Calculations with Stillinger-Weber in LAMMPS determine at which biaxial strain in the (111) plane the mean nearest-neighbour distance of CdS (zinc blende) comes to 2.515 Å within 0.002 Å. The available settings are limited to -2.25, -1.5, -0.75 and 0 %.

We start at 0 % and obtain 2.527 Å.

So far the result is too high. From physics, stretching a crystal usually moves its atoms apart. This points to −1.5 %, and the run gives 2.501 Å.

The last two runs define a straight line that meets the target at about −0.69 %. We therefore calculate at −0.75 %, the nearest option, which gives 2.514 Å.

The search therefore ends after three runs, since the result falls within the tolerance.